The aim is to find the biaxial strain in the (001) plane that brings the volume per atom of SiGe2SnO8 (Pm) to 9.83 Å³ with a tolerance of 0.01 Å³. Calculations are carried out at the rigid-ion Morse level in LAMMPS 22 Jul 2025. Runs are available exclusively at -1, -0.5, 0, +0.5 and +1 %, and no intermediate settings were examined.

Starting at 0 %, we obtain 9.73 Å³. The result to date is too low. It is established that stretching a crystal usually gives it more volume, so the search continues with +0.5 %, for which a value of 9.78 Å³ is obtained. A linear estimate from the two latest runs gives approximately +1.00 %. Running at the nearest available setting, +1 %, yields 9.83 Å³. This value meets the target within the tolerance, and no further calculations are required.